Finding the biaxial strain in the (001) plane at which BP (zinc blende) reaches a target band gap

The task is to tune the biaxial strain in the (001) plane for BP (zinc blende) until its band gap is 0.96 eV, give or take 0.02 eV. Each run is a PBE calculation in Elk. Only 0, +0.75, +1.5 and +2.25 % can be used as settings.

The first run is at 0 %. It gives 1.25 eV. The first run used the setting at one end of the range, and its value came out too high. Only settings on one side remain, so +1.5 % is next. It gives 0.97 eV. This meets the target of 0.96 eV. The search took two runs.